Aim: find the biaxial strain in the (0001) plane at which Cd3HgSe2S2 (P3m1) has a density of 5.530 g/cm³ (tolerance 0.009 g/cm³). Method: PBE, run in CP2K. Only 0, +1, +2 and +3 % can be run, and nothing else is available.

The first calculation, at 0 %, comes out at 5.590 g/cm³. +2 % next, because the value is too high and stretching a crystal usually lowers its density. Result: 5.463 g/cm³. Drawing a straight line through the last two points puts the target near +0.9 %. The closest setting on offer is +1 %. Result: 5.525 g/cm³. This is close enough to 5.530 g/cm³, so the search ends here, after three runs.